This section locates, by PBEsol calculations in VASP, the strain along [11-20] under uniaxial stress for which the band gap of MgZn4S5 (R3m) equals 2.10 eV within 0.01 eV. Calculations are available only at -3.6, -2.4, -1.2 and 0 %.

We begin at 0 %, which gives 2.18 eV.

Because the first run, at the end of the range, produced a value above the target, the search continued on the only side left. The run at -2.4 % gave 2.11 eV.

The target of 2.10 eV is thus met within the tolerance, and the search stops here.